Adjusting biaxial strain in the (001) plane to reach a target mean nearest-neighbour distance in Ta3NbO10 (Cm)

For Ta3NbO10 (Cm), the biaxial strain in the (001) plane is sought at which the mean nearest-neighbour distance equals 1.9116 Å to within 0.0020 Å. The calculations employ HSE06 and were run in VASP. The available settings are limited to -1.6, -0.8, 0, +0.8 and +1.6 %, and calculations at intermediate values are not possible.

The initial run was made at 0 % and produced 1.9247 Å. It is established that stretching a crystal usually moves its atoms apart. Given that the value so far is too high, the next setting to examine is -1.6 %, and its result is 1.8986 Å. A linear estimate from the last two results places the target at about -0.80 %. The run was made at -0.8 %, the closest setting available, and yielded 1.9118 Å. This lies within the tolerance of the target, and the search is concluded after three runs.